This entry records a search for the pressure at which Si3SnO8 (C2/m) has a lattice parameter b of 5.722 Å, to within 0.002 Å. All runs use WC in SIESTA. Calculations could be carried out only at the following settings: 0, 3, 6 and 9 GPa.

At 0 GPa, the result was 5.735 Å. The present result is too high, and because pressure usually shortens the lattice parameters, the appropriate side of the range is clear. The next run, at 3 GPa, returned 5.721 Å. The target is thus met within the tolerance, and the search concludes.